Choice of share of Ti replaced by Sn for a target lattice parameter a of Ti3GeO8 (R3m)

For Ti3GeO8 (R3m), the share of Ti replaced by Sn giving a lattice parameter a of 5.8482 Å (within 0.0200 Å) is determined by rigid-ion Morse calculations in LAMMPS. The available settings are limited to 0, 33.3, 66.7 and 100 %.

The first run, at 66.7 %, gives 5.9883 Å.

This lies above the target. To find the direction, a second run is made at 0 %, which gives 5.7676 Å.

The last two runs, joined by a straight line, point to about 24 %. The nearest setting, 33.3 %, gives 5.8573 Å.

The result is within tolerance, which ends the search after three runs.